Among 14 films with (0001) faces, one with a work function of 3.3 eV is sought. The tolerance is 0.1 eV. Calculations run one by one with VASP 6.6.1 and PBEsol.

The table below lists one value per candidate. That value is the mean nearest-neighbour distance, taken from earlier calculations.

| candidate | crystal structure | film | mean nearest-neighbour distance (Å) |
|---|---|---|---|
| Co2Ru(0001) | CdI2 type | 6.1 Å | 2.4968 |
| Ru(0001) | hcp | 4.3 Å | 2.5093 |
| LaAl3(0001) | – | 9 Å, Al at the surface | 2.8533 |
| AlRh3(0001) | P6_3/mmc | 4.3 Å | 2.5854 |
| Zn(0001) | hcp | 16.8 Å | 2.6120 |
| Rh3Ru2(0001) | – | 11 Å, Ru at the surface | 2.6101 |
| NiRh2Si2(0001) | – | 10 Å, Ni at the surface | 2.3468 |
| Ti3In(0001) | P6_3/mmc | 4.7 Å | 2.6947 |
| Co(0001) | P6_3/mmc | 6.0 Å | 2.4072 |
| TaMo4(0001) | R-3m | 18.2 Å | 2.6479 |
| Cu6IrSn(0001) | – | 8 Å, Ir at the surface | 2.5594 |
| Y(0001) | hcp | 16.7 Å | 3.4439 |
| Pb(0001) | hcp | 8.8 Å | 3.4420 |
| Pr(0001) | hcp | 5.6 Å | 3.1062 |

The choice of candidate follows a rule for films with (0001) faces. In earlier results, a larger mean nearest-neighbour distance mostly came with a smaller work function.

For Pr(0001), the first candidate, the work function is 3.5 eV.

The value is too high. The search moves to a larger mean nearest-neighbour distance. For Pb(0001), with 3.4420 Å, the result is 4.2 eV.

The step to Pb(0001) went the wrong way. The rule of thumb does not always hold. The mean nearest-neighbour distance is one factor among others. Since the value was too high, Y(0001) was calculated next, as its mean nearest-neighbour distance of 3.4439 Å was larger. The result was 3.3 eV.

The crystal matches the target within the tolerance. No further candidates are needed.